### Searching titanium-doped crystals that contain molybdenum for the desired substitution energy

The aim here is to find which of 12 titanium-doped crystals that contain molybdenum has a substitution energy of 0.54 eV within 0.05 eV, calculating the substitution energy with PET-OMat-S in UPET for one candidate at a time. Earlier calculations give the distance to the site's neighbours of every candidate, and these values are collected in the following table.

| candidate | crystal structure | defect | mean distance to neighbours (Å) |
|---|---|---|---|
| VMo3N4 | P-3m1 | Ti-doped, cell of 32 atoms | 2.15 |
| W4MoSi10 | Fmmm | Ti-doped, cell of 45 atoms | 2.62 |
| Ta2W2Mo | R3m | Ti-doped, cell of 35 atoms | 2.81 |
| ZrHfMo4 | F-43m | Ti-doped, cell of 24 atoms | 3.16 |
| WMoN2 | Pmc2_1 | Ti-doped, cell of 32 atoms | 2.20 |
| ZrMoN2 | P-6m2 | Ti-doped, cell of 36 atoms | 2.23 |
| TaWMo | I4mm | Ti-doped, cell of 27 atoms | 2.97 |
| Mo3Te4 | R-3 | Ti-doped, cell of 28 atoms | 2.89 |
| W3MoSi7Ge | Amm2 | Ti-doped, cell of 24 atoms | 2.63 |
| MoP2 | Cmc2_1 | Ti-doped, cell of 36 atoms | 2.51 |
| NbW2Mo2C5 | P3m1 | Ti-doped, cell of 40 atoms | 2.23 |
| MoGe2 | I4/mmm | Ti-doped, cell of 27 atoms | 2.74 |

The choice of candidates was guided by a trend seen earlier for titanium-doped crystals that contain molybdenum: where the distance to the site's neighbours is larger, the substitution energy is mostly higher as well. The search begins with Ti-doped VMo3N4, which gives a substitution energy of -0.93 eV. To raise the value, the search moves to a larger distance to the site's neighbours and takes Ti-doped Ta2W2Mo (2.81 Å), which gives 0.34 eV. A linear estimate from the two latest results places the target near a distance to the site's neighbours of 2.91 Å, so Ti-doped Mo3Te4, whose distance to the site's neighbours of 2.89 Å is the closest among those remaining, is next. It gives -0.47 eV. With Ti-doped Mo3Te4, the value moves away from the target rather than toward it, so the distance to the site's neighbours cannot be the whole story. The search therefore continues. Since the result lies below the target, the next candidate has a larger distance to the site's neighbours. It is Ti-doped ZrHfMo4, at 3.16 Å, and it gives 0.56 eV. The value is close enough to 0.54 eV to identify this crystal as the one sought, after four runs.